Our task is to locate the pressure that brings the mean nearest-neighbour distance of HfBrN (Pmmn) to 2.318 Å, within 0.002 Å, by means of optB88-vdW calculations in CP2K. Only the settings 0, 2, 4, 6 and 8 GPa may be used for runs. Intermediate values are not accessible.

Starting at 0 GPa, we obtain 2.329 Å. Because pressure usually brings the atoms closer together, a result that is too high tells us on which side of the current setting to look. The next run uses 2 GPa and yields 2.317 Å. This lies within the tolerance of the target, and the search ends here after two runs. Interpolated between the runs, the setting for exactly 2.318 Å is about 1.83 GPa.